### Tuning the band gap of Te (P3_121) by biaxial strain in the (0001) plane

The question is which biaxial strain in the (0001) plane brings the band gap of Te (P3_121) to 0.171 eV, with a tolerance of 0.001 eV. It is answered with mBJ calculations in VASP 6.6.1. Before the present calculations, each structure was relaxed with PBE+D3(BJ). Results can be obtained for -3, 0, +1.5 and +3 %, and for no setting in between or beyond.

Starting at 0 %, the result is 0.169 eV. The value is too low. A single run gives no direction, so a second run follows at −3 %, giving 0.000 eV. The previous step went in the wrong direction, so +3 % is tried instead, with the result 0.192 eV. With the target bracketed by 0 % and +3 %, the next setting is +1.5 %. The result is 0.171 eV. This is within the tolerance, and the search ends here.